# Search over biaxial strain in the (110) plane for a target minimum direct gap of Li2S (antifluorite)

Target: a minimum direct gap of 4.18 eV (tolerance 0.03 eV) for Li2S (antifluorite), to be reached by adjusting the biaxial strain in the (110) plane. Method PBE, code Quantum ESPRESSO. The choice of setting is restricted to 0, +1.2, +2.4 and +3.6 %.

Run 1, at 0 %: 4.24 eV. Because the first run sat at the edge of the range and its value was too high, the search can only move in one direction. +2.4 % is next and yields 3.96 eV. The results at 0 % and +2.4 % lie on either side of the target. A run at +1.2 % gives 4.10 eV. Between the neighbouring settings 0 % and +1.2 % the result passes through 4.18 eV, yet neither is within tolerance. The nearer of the two is 0 %, giving 4.24 eV. The linear estimate for the target is about +0.5 %.